Which of the crystals that contain indium has the formation energy we are after

Which of the 11 crystals that contain indium has a formation energy of -1.9197 eV/atom, give or take 0.0600 eV/atom? I checked one candidate at a time with SevenNet-l3i5 calculations in SevenNet.

Earlier calculations already give the mean nearest-neighbour distance of every candidate, listed below.

```
candidate,structure,mean nearest-neighbour distance (Å)
Y2ScInN4,I4/mmm,2.346
In2CdSiO6,P-6m2,1.958
ScGaInN3,P3m1,2.242
Al4In4SbAs3P4,Cm,2.477
In2SiGeO7,Cm,1.774
InCu6Sn,P4/mmm,2.726
NbMnInCo,F-43m,2.676
Hf2InC,P6_3/mmc,2.496
InTlP2,R3m,2.589
AlGaIn2Se6,P-6m2,2.621
ScInN2,Pmm2,2.287
```

To choose, I relied on what earlier results show for crystals that contain indium: where the mean nearest-neighbour distance is larger, the formation energy is mostly higher too. First up was Y2ScInN4, with a result of -1.2264 eV/atom. Since the result was too high, I moved to a crystal with a smaller mean nearest-neighbour distance, In2CdSiO6 (1.958 Å), and got -1.4988 eV/atom. That is too high, so the next candidate needed a smaller mean nearest-neighbour distance: In2SiGeO7, with 1.774 Å. It gave -1.9360 eV/atom. Since this is within the tolerance, this crystal is the answer, found after three runs.